The question here is at which biaxial strain in the (0001) plane the in-plane stress of ZrHfWMo3 (R3m) reaches 5.93 GPa, within 0.80 GPa. We answer it with PBEsol calculations in the unnamed code. The available settings are limited to -3, -1.5, +1.5 and +3 %.

The first calculation is done at −3 %. It comes out at −10.73 GPa. Our current value is too low, and more stretching needs more tensile stress. The search therefore moves to +1.5 %, which gives 4.35 GPa.

That moved toward the target without reaching it. The next run is further on, at +3 %, and gives 8.27 GPa. No setting reaches the target. The settings +1.5 % and +3 % are neighbours, and the target of 5.93 GPa lies between their results, but neither result is within the tolerance. The closer one is +1.5 %, with 4.35 GPa. A straight line between the two results would reach the target at about +2.1 %.